The aim is to find, among 13 crystals that contain oxygen, one with a density of 8.95 g/cm³ to within 0.10 g/cm³. Each candidate was calculated in turn with PBEsol in VASP 6.6.1.

The candidates with their known mean atomic mass:

```
candidate	mean atomic mass (u)
Al2O3 (Pbcn)	20.39
Cu5Ag3O4 (C2)	58.78
ZnSO4 (I-4)	26.91
Y2AlGaO6 (P-6m2)	37.05
ZnCoO2 (P3m1)	39.08
SnCO4 (C2)	32.45
TiAl2BiO6 (P4/mmm)	40.68
MgTi2ZnO6 (R3)	28.14
ZnBe3O4 (Pm)	19.55
Cd2Os2O7 (Fd-3m)	65.21
InFeO3 (cubic perovskite)	43.73
BaNaZr2O6 (P4/mmm)	43.88
AlInO2 (R-3m)	43.45
```

Earlier results for crystals that contain oxygen suggest that the density is mostly higher where the mean atomic mass is higher, and the search uses this as a guide.

1. First up is AlInO2: its density comes out at 6.24 g/cm³.
2. The value is too low, so the next candidate, Cd2Os2O7, has a higher mean atomic mass (65.21 u). It yields 9.01 g/cm³.

So this is the one, and the search is complete after two runs.